The aim is to find the strain along [111] under uniaxial stress at which C (diamond) has a birefringence of 0.070, to within 0.006. Each trial setting is calculated with PBEsol using the unnamed plane-wave code. Runs are available at -2.4, -1.2, 0, +1.2 and +2.4 % and at no other settings.

The first run, at +1.2 %, gives 0.031. The result is too low, but a single run says nothing about which way to go. A second run at -1.2 % gives -0.028. Drawing a straight line through the last two points puts the target near +2.8 %. We run the closest available setting, +2.4 %, and obtain 0.066. This is within the tolerance, so the search is complete.

Below is a summary of all runs described in this section, in the order in which they were carried out.

| strain (%) | birefringence, extraordinary less ordinary index |
|---|---|
| 1.2 | 0.031 |
| -1.2 | -0.028 |
| 2.4 | 0.066 |